## Determination of the biaxial strain in the (0001) plane at which Al2Ga3SbAs4 (R3m) attains a prescribed mean nearest-neighbour distance

The aim is to identify the biaxial strain in the (0001) plane for which the mean nearest-neighbour distance of Al2Ga3SbAs4 (R3m) equals 2.4699 Å to within 0.0005 Å. This is addressed by calculations with VASP at the PBEsol level. Runs can be carried out at 0, +0.8, +1.6 and +2.4 % and at no other settings.

Starting at +2.4 %, the calculation yields 2.4800 Å. Because stretching a crystal usually moves its atoms apart, and the current value is too high, the search was moved to +0.8 %. There, 2.4733 Å was obtained. A straight line through the last two results reaches the target at about −0.01 %. The nearest available setting, 0 %, gives 2.4697 Å. Since the deviation from 2.4699 Å is within the tolerance, this setting was accepted and the search was terminated after three runs.